The task is to find the biaxial strain in its plane at which Ga5InTe6 (single layer) has an ionisation energy of 5.283 eV, within 0.020 eV. The runs use r2SCAN+D3(BJ) in GPAW. All structures come from an earlier relaxation with r2SCAN, a different method. The setting must be one of -2.4, -1.2, 0, +1.2 and +2.4 %, as no other runs are possible.

Run one is made at +1.2 % and gives 5.366 eV. Since the value is too high and a single run gives no direction, a second run follows at +2.4 %, with 5.439 eV. Drawing a straight line through the last two results puts the target at about −0.2 %, so 0 % is run next and gives 5.281 eV. This is within the tolerance, so the search ends here.